Target mean nearest-neighbour distance of Si3Ge (P-4m2): scan over biaxial strain in the (001) plane

The task was to find the biaxial strain in the (001) plane at which the mean nearest-neighbour distance of Si3Ge (P-4m2) reached 2.3583 Å, within 0.0020 Å. This was answered with calculations using PBEsol in GPAW. Only the settings -4.5, -3, -1.5 and 0 % were accessible to the calculations.

At 0 %, the first calculation gave 2.3715 Å. The value at that point was too high. Since stretching a crystal usually moves its atoms apart, the next run used -1.5 %, which gave 2.3572 Å.

This was close enough to the target, and we stopped the search at that point. From interpolation between the runs, the setting for exactly 2.3583 Å was estimated at about -1.38 %.